I look for a band gap of 0.7 eV, within 0.1 eV, among 8 crystals of space group C2/m. The calculations are done with revTPSS in VASP, one crystal at a time. Before these calculations, the structures had been relaxed with another method, namely PBE+D3(BJ). I already know the mean atomic mass of all candidates. Here it is:

\begin{tabular}{lr}
\hline
candidate & mean atomic mass (u) \\
\hline
Bi4TeSe5 & 135.84 \\
TiZnO3 & 32.25 \\
ZnSiO3 & 28.29 \\
Bi2Sb2Te3S3 & 114.05 \\
InAgCl4 & 60.75 \\
ZrHfS4 & 66.33 \\
Bi4TeS5 & 112.38 \\
ZnSnO3 & 46.42 \\
\hline
\end{tabular}

I rely on a pattern seen earlier for crystals of space group C2/m: those with a higher mean atomic mass mostly show a smaller band gap. My first choice is TiZnO3, with a result of 3.0 eV. The result is too high. The next candidate should have a higher mean atomic mass, so I take Bi2Sb2Te3S3, with 114.05 u, and obtain 0.2 eV. Too low, then. I move to ZrHfS4, whose mean atomic mass is lower at 66.33 u, and get 0.7 eV. This is close enough to the target of 0.7 eV, so I stop here with this crystal after three runs.